### AlInO3 (cubic perovskite): the pressure needed for a wanted mean nearest-neighbour distance

The aim is to find the pressure at which AlInO3 (cubic perovskite) has a mean nearest-neighbour distance of 1.9774 Å, to within 0.0010 Å. I use PBEsol in VASP 6.6.1. The settings I can compute are limited to 0, 2, 4, 6 and 8 GPa.

I start at 0 GPa and obtain 1.9910 Å. So far the result is too high. Because pressure usually brings the atoms closer together, the next run used 2 GPa. It gives 1.9845 Å. A linear estimate from the two latest runs gives about 4.2 GPa. The closest setting I can use is 4 GPa. It gives 1.9781 Å. This result lies within the tolerance of the target, and I stop after three runs.